This entry records the search for the number of layers at which the minimum direct gap of Ga2TeSe (P6_3mc) reaches 0.93 eV, within 0.04 eV. Each run is a PBE+D3(BJ) calculation performed in GPAW. Calculations are available only at the following settings: 1, 2, 3 and 4 layers.

The first run, at 4 layers, gives 0.43 eV. At the extreme setting used first, the value was too low. This leaves only the settings on one side to be tried. The run at 3 layers gives 0.68 eV. Since the value approached the target without reaching it, the next setting, 2 layers, lies further in the same direction. The result is 0.95 eV. This is close enough to the target of 0.93 eV to satisfy the tolerance. The search therefore ends, having required three runs.

The runs described above are listed below in the order in which they were carried out.

```
layers  minimum direct gap (eV)
4                          0.43
3                          0.68
2                          0.95
```